Finding a target minimum optical phonon frequency among crystals that contain indium

Among 9 crystals that contain indium, which one comes to a minimum optical phonon frequency of 44.09 cm⁻¹, within 3.00 cm⁻¹? To find out, PBEsol calculations are run in the unnamed code, one crystal at a time. For each candidate, the mean nearest-neighbour distance is already available from earlier work. The table lists them.

```
candidate         mean nearest-neighbour distance (Å)
In2O3 (R-3c)                                   2.1306
In3AsN2 (I-4m2)                                2.2630
GaIn6P7 (R3)                                   2.4775
InSn3 (I-42d)                                  3.0093
In6BSb7 (R3)                                   2.6223
AlGa4InN6 (Cmmm)                               2.0767
GaIn6As7 (R3)                                  2.5701
GaIn6Sb7 (R3)                                  2.7603
InAs (wurtzite)                                2.6335
```

Among crystals that contain indium, a larger mean nearest-neighbour distance has mostly gone with a lower minimum optical phonon frequency in earlier results. The search uses this to pick candidates.

First calculated: GaIn6As7, giving 54.84 cm⁻¹. The result is too high. We move to a crystal with a larger mean nearest-neighbour distance, InAs (2.6335 Å), which gives 38.23 cm⁻¹. Through the last two results a straight line suggests a mean nearest-neighbour distance near 2.6111 Å. In6BSb7, at 2.6223 Å, is the nearest of the remaining candidates and gives 43.41 cm⁻¹. That matches the target 44.09 cm⁻¹ within the tolerance, and the search ends after three runs.